# Searching crystals of space group Cm for a given quasiparticle mass enhancement

The goal is to find, among 12 crystals of space group Cm, a crystal whose quasiparticle mass enhancement is 1.075 to within 0.040. The quasiparticle mass enhancement was computed with PBEsol+DMFT in w2dynamics, candidate by candidate. The crystal structures were relaxed beforehand with a different method, r2SCAN. The DMFT results are for the paramagnetic state at 600 K. The table below lists the maximum lasting d-shell moment of each candidate, as known from earlier calculations.

| candidate | max. lasting moment of a d shell (μB) |
|---|---|
| Nb3VN5 | 0.589 |
| AlNiAg3 | 0.517 |
| VW3N5 | 0.524 |
| VSb3N5 | 0.044 |
| Zr2V2SeS7 | 0.969 |
| Zr3Hf4TiO4 | 0.079 |
| Ta3NbC5 | 0.060 |
| Ta3NbN5 | 0.041 |
| TiW2CN2 | 0.000 |
| ZrHf4Ti3O4 | 0.098 |
| AlNiCu3 | 0.245 |
| Ti5SeS3 | 0.225 |

Earlier results for crystals of space group Cm show that a larger maximum lasting d-shell moment mostly goes with a larger quasiparticle mass enhancement, so that's a useful guide for picking the next candidate.

The first calculation is for Nb3VN5. It gives 1.549. That's above the target. Next is AlNiCu3, whose maximum lasting d-shell moment is smaller at 0.245 μB, and it gives 1.666. AlNiCu3 went in the opposite direction to what the maximum lasting d-shell moment suggested, so the maximum lasting d-shell moment is only a rough guide. Since the result is above the target, I picked a crystal with a smaller maximum lasting d-shell moment, TiW2CN2 with 0.000 μB, and got 1.051. This one meets the target of 1.075, so the search ends here after three runs.